Search among crystals of space group I4/mmm that contain chromium for a given mean nearest-neighbour distance

This experiment searches 11 crystals of space group I4/mmm that contain chromium for a mean nearest-neighbour distance of 2.5472 Å, with a tolerance of 0.0200 Å. The mean nearest-neighbour distance of each candidate is obtained separately with PET-OMat-S in UPET.

Known mean atomic mass of the candidates:

| candidate | mean atomic mass (u) |
|---|---|
| HfCr2N3 | 54.1 |
| CrReW2O12 | 49.9 |
| Cr4N3 | 35.7 |
| Nb8Cr | 88.4 |
| V8Cr | 51.1 |
| Cr2In | 72.9 |
| Nb2Cr2C3 | 46.5 |
| Cr2Ga | 57.9 |
| Cr2Al | 43.7 |
| Mn8Cr | 54.6 |
| ZrHf2Cr2N5 | 62.2 |

Within crystals of space group I4/mmm that contain chromium, the mean atomic mass and the mean nearest-neighbour distance have so far tended to rise together, those with a higher mean atomic mass mostly having a larger mean nearest-neighbour distance. This informs the selection.

The calculation of HfCr2N3, as first candidate, yields 2.0420 Å.

This is too low, so a crystal with a higher mean atomic mass is taken next: Cr2In, with 72.9 u. It gives 2.5469 Å.

This crystal meets the target of 2.5472 Å, which concludes the search after two runs.